At which biaxial strain in the (001) plane does the Fermi velocity of Pt2Ir (Immm) reach 3.40 ×10⁵ m/s, within 0.01 ×10⁵ m/s? We answer this with LDA calculations in FLEUR. Structures were taken from an earlier relaxation with PBE. Calculations can be done at 0, +1, +2 and +3 % only.

The search begins at +2 %, which gives 3.48 ×10⁵ m/s. The value is too high, and the direction is not yet known. A run at +1 % gives 3.54 ×10⁵ m/s. A linear estimate from the last two runs puts the target near +3.3 %. We run at +3 %, the closest setting, and get 3.40 ×10⁵ m/s. The result meets the target of 3.40 ×10⁵ m/s within the tolerance. The search ends after three runs.

The following table gives every run in sequence.

```
strain (%),mean Fermi velocity (×10⁵ m/s)
2,3.48
1,3.54
3,3.40
```